Setting the lattice parameter c of RbKCd2O3 (R-3m) by pressure

For RbKCd2O3 (R-3m), which pressure gives a lattice parameter c of 13.657 Å within 0.070 Å? Calculations with PBE in the unnamed code answer this. Runs are possible at 0, 1, 2 and 3 GPa only.

The first run is at 0 GPa. It gives 15.229 Å. Current result: too high. From physics, pressure usually shortens the lattice parameters. So the search moves to 1 GPa. Result: 14.355 Å. A straight line through the last two runs reaches the target at about 1.8 GPa. The nearest available setting is 2 GPa. It gives 13.836 Å. Moving the right way, but not yet there. Next run: 3 GPa. It gives 13.484 Å. The target 13.657 Å sits between the results for 2 GPa and 3 GPa. These settings are neighbours, and no setting lies between them. Neither result is within the tolerance. Best result: 13.484 Å, from 3 GPa. Estimated crossing point on a straight line: about 2.5 GPa.